Which of the titanium-doped crystals that contain molybdenum has the wanted substitution energy

The task is to pick from 10 titanium-doped crystals that contain molybdenum the one whose substitution energy is 0.304 eV, to within 0.050 eV. Each candidate in turn is calculated with PET-MAD-S 1.6, using UPET.

The distance to the site's neighbours of every candidate is known from earlier calculations. The table lists them.

<table>
<tr><th>candidate</th><th>crystal structure</th><th>defect</th><th>mean distance to neighbours (Å)</th></tr>
<tr><td>WMo2</td><td>I4/mmm</td><td>Ti-doped, cell of 27 atoms</td><td>2.76</td></tr>
<tr><td>WMo3N4</td><td>P-3m1</td><td>Ti-doped, cell of 32 atoms</td><td>2.20</td></tr>
<tr><td>Mo</td><td>bcc</td><td>Ti-doped, cell of 32 atoms</td><td>2.75</td></tr>
<tr><td>VMo3N4</td><td>P-3m1</td><td>Ti-doped, cell of 32 atoms</td><td>2.14</td></tr>
<tr><td>W4Mo</td><td>R-3m</td><td>Ti-doped, cell of 35 atoms</td><td>2.75</td></tr>
<tr><td>TaCo6Mo</td><td>P4/mmm</td><td>Ti-doped, cell of 32 atoms</td><td>2.53</td></tr>
<tr><td>WMo3C4</td><td>Imm2</td><td>Ti-doped, cell of 32 atoms</td><td>2.23</td></tr>
<tr><td>W2MoSi4Ge2</td><td>Fmm2</td><td>Ti-doped, cell of 27 atoms</td><td>2.64</td></tr>
<tr><td>ZrMo2</td><td>cubic Laves</td><td>Ti-doped, cell of 24 atoms</td><td>3.15</td></tr>
<tr><td>TaMo3N4</td><td>P-6m2</td><td>Ti-doped, cell of 32 atoms</td><td>2.17</td></tr>
</table>

In titanium-doped crystals that contain molybdenum, a larger distance to the site's neighbours tends to come with a higher substitution energy. Earlier results show this, and it steers the next pick. We start with Ti-doped Mo, which gives -0.888 eV. That is too low. So we take a crystal with a larger distance to the site's neighbours: Ti-doped ZrMo2, at 3.15 Å. It gives 0.315 eV. This is the crystal we looked for.